Finding the biaxial strain in the (111) plane that sets the maximum zone-centre phonon frequency without LO shift of LaAlO3 (cubic perovskite)

The question is at which biaxial strain in the (111) plane the maximum zone-centre phonon frequency without LO shift of LaAlO3 (cubic perovskite) reaches 718.89 cm⁻¹, within 5.00 cm⁻¹. Calculations with PBEsol in VASP 6.6.1 answer it. Runs are available only at -2, -1, 0, +1 and +2 %.

Run one is at 0 % and gives 679.93 cm⁻¹. The value is below the target. The direction is not yet known. A second run at -1 % gives 706.94 cm⁻¹. The value moved toward the target but fell short. So the next run goes further, to -2 %. It gives 733.83 cm⁻¹. No setting meets the target of 718.89 cm⁻¹. The two neighbouring settings -2 % and -1 % give results on either side of it. Both miss the tolerance. The best available setting is -1 %, which gives 706.94 cm⁻¹. Linear interpolation puts the target near -1.4 %.